Here we search 14 crystals of space group R3m for a mean nearest-neighbour distance of 2.17 Å within 0.03 Å. We run WC calculations in SIESTA, one candidate after the other. The table below lists the mean atomic mass of each candidate, which is already known.

| candidate | mean atomic mass (u) |
|---|---|
| CdCuO2 | 52.0 |
| GaIn3N4 | 58.8 |
| RuPbO3 | 71.3 |
| GeTe | 100.1 |
| Mg2ZnCuO4 | 30.2 |
| NaAgCl2 | 50.4 |
| ZnIn3Pt2 | 133.3 |
| Zn3GaInO6 | 43.3 |
| ZnAlPSe | 50.6 |
| B5Sb4As | 61.6 |
| Al3InP4 | 40.0 |
| AlIn3Sb4 | 107.3 |
| SrHfO2F2 | 56.0 |
| NiCu4AgSn2 | 82.3 |

Earlier results for crystals of space group R3m show that those with a higher mean atomic mass mostly have a larger mean nearest-neighbour distance. We use this to guide the choice.

We start with ZnIn3Pt2. Its mean nearest-neighbour distance is 2.68 Å.

The result is above the target, so the next candidate should have a lower mean atomic mass. We take NiCu4AgSn2, whose mean atomic mass is 82.3 u, and get 2.58 Å.

Too high. We therefore choose Zn3GaInO6, with a lower mean atomic mass of 43.3 u, and obtain 1.98 Å.

Drawing a straight line through the two latest results, we expect the target at a mean atomic mass of about 55.6 u. We take SrHfO2F2, at 56.0 u, and obtain 2.17 Å.

So this crystal fits the target within the tolerance, and we stop here.